The task is to find, among 8 crystals of two elements, a crystal with a Debye temperature of 433 K, within 20 K. Candidates are calculated one at a time with SCAN in GPAW. Earlier calculations give the following values of volume per atom for the candidates.

| candidate | structure | volume per atom (Å³) |
|---|---|---|
| SnC | zinc blende | 16.0 |
| LiI | rock salt | 27.3 |
| PbS | rock salt | 26.4 |
| LiCl | rock salt | 16.7 |
| LiF | rock salt | 8.1 |
| LiH | rock salt | 8.1 |
| LiBr | rock salt | 20.6 |
| InP | wurtzite | 25.5 |

In earlier results for crystals of two elements, the Debye temperature is mostly lower when the volume per atom is larger. This relation is used to select the next candidate. Candidate 1 is PbS, and the result is 232 K. The value lies below the target, so InP, whose volume per atom is smaller at 25.5 Å³, is calculated next. It gives 307 K. Since the value falls short of the target, a crystal with a smaller volume per atom is chosen next. This is LiBr, at 20.6 Å³, which gives 281 K. With LiBr, the result moved away from the target instead of toward it. The volume per atom evidently does not account for everything, and the search continues. Since the value falls short of the target, a crystal with a smaller volume per atom is chosen next. This is LiCl, at 16.7 Å³, which gives 445 K. This lies inside the tolerance, which identifies this crystal as the one sought.